Which of 15 crystals that contain caesium has a band gap of 4.350 eV, within 0.200 eV? To find out, I calculated the band gap of the candidates one at a time with PBEsol in CP2K 2026.2. All structures had first been relaxed with r2SCAN, and the calculations were made on those.

Below is the mean atomic mass of every candidate, which did not need to be calculated:

| candidate | structure | mean atomic mass (u) |
|---|---|---|
| CsAsF6 | R-3 | 40.23 |
| CsPbCl3 | cubic perovskite | 89.29 |
| Cs3Sr2PbCl9 | P-3m1 | 73.35 |
| Cs2TeICl5 | I4mm | 77.51 |
| CsKF2 | P4/mmm | 52.50 |
| CsPt2S3 | R-3m | 103.21 |
| Cs2O | R-3m | 93.94 |
| CsKNb2O6 | R3m | 45.38 |
| Cs2Sr8Si3S5 | Fmm2 | 67.30 |
| Cs3AuGe4 | Pmmn | 110.78 |
| Cs2O | Pnnm | 93.94 |
| CsAlBr2Cl2 | R3m | 65.10 |
| Cs2TeI4Cl2 | I4/mmm | 107.99 |
| CsO | Immm | 74.45 |
| Cs2PO3F | Pnma | 51.97 |

In earlier results for crystals that contain caesium, the mean atomic masses and band gaps mostly move in opposite directions, a higher mean atomic mass going with a smaller band gap. I used this when choosing among the candidates.

1. For Cs2TeICl5, the first candidate, the result was 2.165 eV.
2. Since this falls short of the target, I turned to a crystal with a lower mean atomic mass, namely Cs2PO3F (51.97 u), and obtained 4.433 eV.

This crystal is therefore the one sought, found after two runs.